The task is to find, among 10 crystals of space group I4/m that contain oxygen, one whose minimum direct gap is 3.79 eV to within 0.10 eV. Each candidate is calculated in turn with PBEsol in SIESTA. Earlier calculations give the mean nearest-neighbour distance of each candidate, listed in the table below.

\begin{tabular}{lr}
\hline
candidate & mean nearest-neighbour distance (Å) \\
\hline
ZnAl2GeO6 & 1.8834 \\
Mg4ZnO5 & 2.1064 \\
Ba2CaWO6 & 2.1369 \\
Ba2TaBiO6 & 2.1788 \\
Ca2TaBiO6 & 2.1087 \\
Ba2WPbO6 & 2.1442 \\
Sr2TaBiO6 & 2.1403 \\
ZnGa2GeO6 & 1.9027 \\
Sr2ZrHfO6 & 2.1738 \\
ZnIn2GeO6 & 1.9602 \\
\hline
\end{tabular}

For crystals of space group I4/m that contain oxygen, earlier results suggest that the minimum direct gap tends to be larger when the mean nearest-neighbour distance is larger. We let this guide the search.

We start with ZnGa2GeO6. The calculation gives 0.41 eV.

The value falls short, which points to a crystal with a larger mean nearest-neighbour distance. For Sr2ZrHfO6 (mean nearest-neighbour distance 2.1738 Å) the calculation yields 3.87 eV.

This is the crystal we were looking for, so the search ends after two runs.